It is to be found which of 13 crystals that contain tin reaches an elastic constant C44 of 21.09 GPa to within 3.00 GPa. For this, MACE-MPA-0 calculations in MACE are run on one candidate at a time. For each candidate, the mean nearest-neighbour distance has been determined in earlier calculations. These values are collected in the table below.

| candidate | structure | mean nearest-neighbour distance (Å) |
|---|---|---|
| SrAl2SnO6 | P-3m1 | 1.9357 |
| Cu4SiGeSn2O12 | R3 | 1.9321 |
| Au3Sn | Fm-3m | 2.9505 |
| Si2Sn | I-4m2 | 2.5064 |
| MgSnN2 | P3m1 | 2.0654 |
| SiSn3O8 | R-3 | 1.9166 |
| Si12SnC3 | P3m1 | 2.1158 |
| Co7Ag2Sn3 | P3m1 | 2.5259 |
| InNiSn2 | P-6m2 | 2.7094 |
| SrTi2SnO6 | P4/mmm | 2.1335 |
| LiSnPb | P6_3/mmc | 3.1464 |
| SnSiO4 | F-43m | 1.6708 |
| Sr2HfSnO6 | P4/m | 2.1911 |

Earlier results for crystals that contain tin show that those with a larger mean nearest-neighbour distance mostly have a lower elastic constant C44. This trend is used to guide the choice of candidates. A first calculation was made for Si12SnC3, giving 29.95 GPa. That is too high, so the next candidate should have a larger mean nearest-neighbour distance: Sr2HfSnO6, with a mean nearest-neighbour distance of 2.1911 Å. It gives 87.94 GPa. Contrary to the rule of thumb, Sr2HfSnO6 gave a value further from the target, which shows that the mean nearest-neighbour distance does not decide the matter alone. The search was then continued. Since the result was too high, LiSnPb was chosen next for its larger mean nearest-neighbour distance of 3.1464 Å. A value of 4.78 GPa was obtained. According to a straight line through the last two results, a mean nearest-neighbour distance of about 2.9590 Å is needed. The nearest remaining candidate, Au3Sn (2.9505 Å), gave 14.72 GPa. The linear estimate based on the last two results is a mean nearest-neighbour distance of about 2.8250 Å. Since InNiSn2, with 2.7094 Å, comes nearest among the remaining candidates, it was chosen, and 21.95 GPa was found. Since this crystal meets the target, it is taken as the result of the search, which required five runs.